The task is to find which of 11 crystals of four elements has an effective hole mass of 0.45 mₑ, within 0.06 mₑ. The effective hole mass is calculated for one candidate at a time with PBE+rVV10L in VASP. The crystal structures had been relaxed beforehand with PBEsol.

The minimum direct gap of each candidate is known from earlier calculations and is listed below.

\begin{tabular}{lrr}
\hline
candidate & structure & minimum direct gap (eV) \\
\hline
BeCdSeS & R3m & 1.1 \\
ScNbPb2O6 & Fm-3m & 2.6 \\
Cd2WGeO6 & R3 & 1.6 \\
ScGa2InO6 & P-3m1 & 2.4 \\
Cd2SiGeO6 & R-3 & 1.9 \\
Sr3ScNbO7 & I4mm & 0.6 \\
BeCd5Se3S3 & P3m1 & 0.6 \\
Ti2SnPbO6 & P4/mmm & 1.0 \\
MgInS2I & P2/m & 1.4 \\
TaNbCu6Se8 & P-42m & 1.7 \\
Y2TaNbO8 & C2 & 3.9 \\
\hline
\end{tabular}

Among crystals of four elements, a larger minimum direct gap has in earlier results mostly gone with a larger effective hole mass, and the choice is made accordingly.

TaNbCu6Se8 is calculated first. Its effective hole mass is 0.59 mₑ.

With the value too high, the next choice is MgInS2I, whose minimum direct gap of 1.4 eV is smaller. The calculation gives 0.49 mₑ.

The value is within the tolerance of the target, so this is the crystal that was looked for, and two runs were needed.